I looked for a maximum lasting d-shell moment of 0.11 μB, within 0.02 μB, among 14 crystals of two elements. Each candidate was calculated in turn, using PBEsol+DMFT in w2dynamics 1.1.5 on the bands of Quantum ESPRESSO 7.5. Before these runs, the structures were relaxed with a different method, r2SCAN+D3(BJ). The calculations assume a paramagnet at 600 K. Earlier calculations give the maximum instantaneous d-shell moment for each candidate:

| candidate | structure | max. instantaneous moment of a d shell (μB) |
|---|---|---|
| PdTe2 | CdI2 type | 0.81 |
| NbTe2 | R3m | 1.76 |
| VSe2 | R3m | 1.92 |
| RuSe4 | C2/m | 1.36 |
| TiTe2 | P6_3/mmc | 1.52 |
| TiS3 | P2_1/m | 1.48 |
| NbSe2 | P6_3/mmc | 1.71 |
| NbSe2 | R3m | 1.71 |
| TiS2 | R3m | 1.45 |
| NiO2 | CdI2 type | 1.20 |
| PdO2 | CdI2 type | 1.12 |
| NiS2 | CdI2 type | 1.03 |
| NbF4 | I4/mmm | 1.35 |
| NiO2 | P6_3mc | 1.20 |

Earlier results for crystals of two elements show that those with a larger maximum instantaneous d-shell moment mostly have a larger maximum lasting d-shell moment. I used that to pick the next candidate. First up was NiO2 (CdI2 type). The result was 0.00 μB. That is too low, so I picked a crystal with a larger maximum instantaneous d-shell moment: RuSe4, at 1.36 μB. It gave 0.01 μB. The result was below the target. So I went to a larger maximum instantaneous d-shell moment and chose TiS3 (1.48 μB). That gave 0.02 μB. That falls short. A crystal with a larger maximum instantaneous d-shell moment should help, so I ran TiTe2, whose maximum instantaneous d-shell moment is 1.52 μB. It gave 0.11 μB. That matches 0.11 μB within the tolerance. This is the one. It took four runs.